## Screening crystals that contain arsenic for a target minimum direct gap

We search 10 crystals that contain arsenic for a minimum direct gap of 1.872 eV, allowing 0.200 eV. The candidates are calculated one after another with PBE, using Quantum ESPRESSO. All crystal structures had first been relaxed with r2SCAN, and the calculations start from these.

For all candidates, the mean atomic mass is known in advance:

```
candidate         mean atomic mass (u)
ZnGeAs2 (I-42d)                  71.96
CsAsF6 (R-3)                     40.23
SiGeAs2O (P2_1)                  53.31
TlAsF6 (R-3)                     49.16
KAsF6 (R-3)                      28.50
NaAsIN (R3m)                     59.70
Si3As3N (P6_3/m)                 46.15
Li7VAs4 (C2/c)                   33.27
Al2BAs3 (P3m1)                   48.26
AlIn2As3 (Imm2)                  80.23
```

Earlier results for crystals that contain arsenic show that those with a higher mean atomic mass mostly have a smaller minimum direct gap. This guides the choice. Our first choice is TlAsF6, and its minimum direct gap is 4.947 eV. The value exceeds the target, which points to a crystal with a higher mean atomic mass. ZnGeAs2 has 71.96 u, and its calculation gives 0.183 eV. A linear estimate based on the last two results points to a mean atomic mass of about 63.88 u. We take NaAsIN, whose mean atomic mass of 59.70 u is closest among those left, and get 0.981 eV. The result is below the target. We therefore turn to a crystal with a lower mean atomic mass, namely SiGeAs2O (53.31 u), and obtain 1.198 eV. The search therefore ends without a match. Taken together, the results so far and the rule that guided the search place the mean atomic mass of the wanted crystal between 49.16 u and 53.31 u, yet none of the untried candidates falls in that range. The nearest value came from SiGeAs2O, at 1.198 eV. This conclusion rests on four runs.